**Search over pressure for a given volume per atom of AlInP2 (R3m)**

For AlInP2 (R3m), the pressure is sought at which the volume per atom equals 22.505 Å³ within 0.030 Å³. The search uses PBEsol as implemented in ABINIT 10.8.3. It should be borne in mind that the workflow permits runs at 0, 0.5, 1 and 2 GPa alone.

The first run, at 0 GPa, gives 22.816 Å³. The value so far is too high. Since pressure lowers the volume per atom, the next setting lies on the side this indicates, and 1 GPa gives 22.525 Å³. This falls within tolerance, so the search is complete after two runs.